To find the pressure that brings the volume per atom of Ti7C3N4 (I4mm) to 9.46 Å³ within 0.01 Å³, runs with PBEsol in VASP are made at several settings. Runs could be performed at 0, 1.5, 3 and 4.5 GPa and at no other settings.

The first run, at 0 GPa, gives 9.55 Å³. Here the value was too high, and pressure lowers the volume per atom. The next setting chosen on that basis was 1.5 GPa, giving 9.50 Å³. A straight line through the last two runs reaches the target at about 2.7 GPa. The nearest available setting is 3 GPa, which gives 9.45 Å³. The result falls within the tolerance, which concluded the search.